## Searching single layers for a target ionisation energy

We look for a crystal with an ionisation energy of 6.65 eV, give or take 0.10 eV, among 13 single layers. Each candidate is calculated in turn with LAK in VASP 6.6.1. The crystal structures had been relaxed with r2SCAN before these calculations. For each candidate, the band gap from earlier calculations is listed here.

| candidate | band gap (eV) |
|---|---|
| Pb3Bi2Sb4Te12 | 1.155 |
| Mo2TeSe3 | 1.454 |
| Mo2TeS3 | 1.574 |
| CrPS4 | 1.679 |
| Cr2AsPS8 | 1.140 |
| Mo2TeSe2S | 1.496 |
| MgAl2H8 | 5.392 |
| CrAsS4 | 1.023 |
| PbBi2Te4 | 1.441 |
| BiAs5Te7Se2 | 0.643 |
| CrClO | 1.877 |
| Ge3Sb2O9 | 4.829 |
| ZrMo2O8 | 3.790 |

In single layers, as earlier results show, the ionisation energy is mostly higher when the band gap is larger. This served as our guide in the search. The first candidate is BiAs5Te7Se2, and its ionisation energy comes out as 5.02 eV. To bring the value up, we take CrClO, which has a larger band gap (1.877 eV). This gives 6.75 eV. This is the crystal we were looking for, so the search ends here.